## Finding the share of Ta replaced by Nb that gives TaSe2 (single layer) a desired work function

The question addressed here is at which share of Ta replaced by Nb the work function of TaSe2 (single layer) reaches 5.55 eV, within 0.01 eV, and it is answered by PBEsol calculations in VASP 6.6.1. Calculations are available only at 0, 25, 75 and 100 %, so the answer can be given only in terms of these settings.

At 0 %, the initial run produces 5.43 eV. The opening run used a setting at the limit of the range, and its value turned out to be too low. This left only one side of the range open, so the search moved on to 25 %, where the value was 5.49 eV. The change went the right way without going far enough, so a run further along, at 75 %, follows. It gives 5.55 eV. No further calculation is required, as this result already lies within the tolerance.